At which pressure does the band gap of K2GaBO4 (F-43m) come to 4.399 eV, within 0.020 eV? This is answered with SCAN in GPAW. The crystal structures had been relaxed with r2SCAN before these calculations. Runs are available only at 0, 2.5, 5 and 7.5 GPa.

Starting at 0 GPa, the value is 4.154 eV.

Too low a result at the end of the range leaves only one direction open. The first run gave such a result. The next run therefore uses 5 GPa. It yields 4.404 eV.

This meets the target of 4.399 eV within the tolerance. The search is complete.